## Finding the share of S replaced by Te that gives WMoSe2S2 (Pm) a target density

We want the share of S replaced by Te at which WMoSe2S2 (Pm) has a density of 8.1 g/cm³, to within 0.1 g/cm³. The runs use r2SCAN+D3(BJ) in VASP. The available settings are 0, 25, 50, 75 and 100 %. There are no runs at any other setting.

First run, at 50 %: 7.8 g/cm³. That is too low, and one run does not tell us which way to go. So a second run at 0 %: it gives 7.2 g/cm³. A linear estimate from the last two runs gives about 75 %. The closest available setting is 75 %, and it gives 8.1 g/cm³. That is close enough to 8.1 g/cm³, within the tolerance, so the search ends after three runs.